This memo tracks a search over 9 crystals of four elements. Target formation energy: -0.682 eV/atom, within 0.100 eV/atom. Runs use PBEsol in VASP 6.6.1, one crystal at a time. The table lists the volume per atom for each candidate, from earlier calculations.

\begin{tabular}{lrr}
\hline
candidate & structure & volume per atom (Å³) \\
\hline
CaHf2PbO6 & Amm2 & 13.370 \\
Sr4SnPbO8 & C2/m & 15.448 \\
FeCu2SnSe4 & I-42m & 22.285 \\
Al3InAs2P2 & Fmm2 & 22.772 \\
Na2Li2TeO & R-3m & 20.220 \\
LiTi2InO6 & R3 & 10.755 \\
TaNi6Si3Ge3 & P-6m2 & 12.284 \\
Ta2Nb2CN3 & Cmmm & 10.656 \\
Li4ZnAg2Si & R3m & 14.360 \\
\hline
\end{tabular}

Earlier results on crystals of four elements are used here. In that group, the formation energy is mostly higher where the volume per atom is larger. Run 1 is Li4ZnAg2Si. The formation energy comes out at -0.255 eV/atom. Too high. Next is a crystal with a smaller volume per atom: TaNi6Si3Ge3, at 12.284 Å³. It gives -0.433 eV/atom. Too high, so we look for a smaller volume per atom. LiTi2InO6 has 10.755 Å³. It gives -2.660 eV/atom. Search closed. Based on the results so far and the search rule, the target crystal should have a volume per atom between 10.755 Å³ and 12.284 Å³. No untried candidate falls in that range. The closest result was that of TaNi6Si3Ge3, at -0.433 eV/atom.